Searching among films that contain platinum for a target density of states near the Fermi level

The question in this part is which of 11 films that contain platinum has a density of states near the Fermi level of 0.458 states/eV per atom, within 0.030 states/eV per atom, where the density of states near the Fermi level is calculated for one candidate at a time with LDA in GPAW.

The mean nearest-neighbour distance of each candidate is already known from earlier calculations and is listed in the table below.

```
candidate,crystal structure,film,mean nearest-neighbour distance (Å)
CaHfPt2(010),Amm2,10.1 Å,2.688
ZrPt4Si2Ge(100),–,"7 Å, Zr at the surface",2.435
PtGe(001),Pnma,6.0 Å,2.480
PtIrGe2(100),Pmn2_1,3.6 Å,2.445
AgPtMo2(001),–,"10 Å, Ag at the surface",2.686
PtIrMo2(001),–,"10 Å, Ir at the surface",2.641
PtW3Si3Ge2(100),–,"12 Å, Pt at the surface",2.496
MnPt3(111),Cu3Au type,4.4 Å,2.666
Pt2SiGe(100),Pmn2_1,7.2 Å,2.390
NiPtGe2(010),Pmc2_1,17.8 Å,2.368
Al4CuPt(100),I422,12.1 Å,2.489
```

The choice of candidates was guided by earlier results for films that contain platinum, which show that those with a larger mean nearest-neighbour distance mostly have a higher density of states near the Fermi level as well.

The first calculation was done for ZrPt4Si2Ge(100), and the result is 0.375 states/eV per atom.

Since the result is too low, I chose a crystal with a larger mean nearest-neighbour distance next, namely PtGe(001) (2.480 Å), and it gives 0.439 states/eV per atom.

As this falls within the allowed deviation from 0.458 states/eV per atom, this crystal is the one that was sought, and the search stopped here.